Using rigid-ion Morse in LAMMPS, we calculate the density of 14 crystals of four elements one by one until a value of 5.75 g/cm³, within 0.10 g/cm³, is found.

The mean atomic mass of each candidate is already known and is listed below.

| candidate | mean atomic mass (u) |
|---|---|
| BaSrZr2O6 (Fm-3m) | 50.3 |
| Zr4TiSn3O16 (Pmm2) | 42.7 |
| BaSr3Zr4O12 (Im-3m) | 47.9 |
| MgTiGeO5 (Amm2) | 28.1 |
| BaCa3Ti4O12 (Im-3m) | 32.1 |
| Sr3Ti2SnO9 (P4/mmm) | 41.4 |
| MnCoSn2O6 (R3) | 44.7 |
| MgZrAl2O6 (Imm2) | 26.5 |
| Ba2SrSn3O9 (Cmmm) | 57.5 |
| Mg4SiSnO8 (P2/m) | 26.6 |
| MgGeSnO5 (Amm2) | 37.0 |
| Mg2GeSn2O8 (C2/m) | 37.4 |
| Ba4TiSn3O12 (Im-3m) | 57.3 |
| ZnCu2SnO4 (P-3m1) | 46.9 |

Among crystals of four elements, a higher mean atomic mass has mostly gone together with a higher density in earlier results, and the choice of candidates is guided by this.

We start with BaSr3Zr4O12, which gives 5.49 g/cm³. This is too low, so a crystal with a higher mean atomic mass comes next: BaSrZr2O6, whose mean atomic mass is 50.3 u. It gives 5.73 g/cm³. This crystal is therefore the one that was sought, and the search ends after two runs.